The question addressed was which of 11 crystals of space group P6/mmm would have a Young's modulus of 169.70 GPa with a tolerance of 9.00 GPa. Calculations with MACE-MPA-0 in MACE 0.3.16 were performed on one candidate at a time. The following table records the mean nearest-neighbour distance of the candidates, taken from calculations made earlier.

| candidate | mean nearest-neighbour distance (Å) |
|---|---|
| MgCo6Si6 | 2.358 |
| LaRu3As2 | 2.635 |
| LaAl3Pd2 | 2.752 |
| TaMn2B6 | 1.915 |
| CdRe3Ge2 | 2.629 |
| Y3ScB8 | 2.116 |
| Hf | 2.955 |
| Li2LaAl3 | 2.795 |
| CoRuSn2 | 2.653 |
| SrGa2 | 2.834 |
| ScCo5 | 2.459 |

In earlier results for crystals of space group P6/mmm, crystals whose mean nearest-neighbour distance was larger mostly had a lower Young's modulus. Candidates were chosen with this in mind. For Y3ScB8, the first candidate, the calculated Young's modulus was 329.56 GPa. As the value exceeded the target, the next candidate was CdRe3Ge2, whose mean nearest-neighbour distance was larger at 2.629 Å. The result was 148.70 GPa. The value lay below the target, so the search moved to a smaller mean nearest-neighbour distance. For ScCo5, with 2.459 Å, the calculation gave 178.66 GPa. The value agreed with the target of 169.70 GPa, so this crystal was taken as the one sought.